At which strain along [001] under uniaxial stress does the density of Sr2PdO3 (Immm) reach 6.11 g/cm³, within 0.01 g/cm³? I answered this with WC calculations in SIESTA 5.4.2. Runs are possible at -1, 0, +1 and +2 % and at no other settings.

At 0 % the result is 6.18 g/cm³.

The result so far is too high. Since stretching a crystal usually lowers its density, I moved to +2 %, which gives 6.11 g/cm³.

This meets the target of 6.11 g/cm³ within the tolerance, and I stopped after two runs.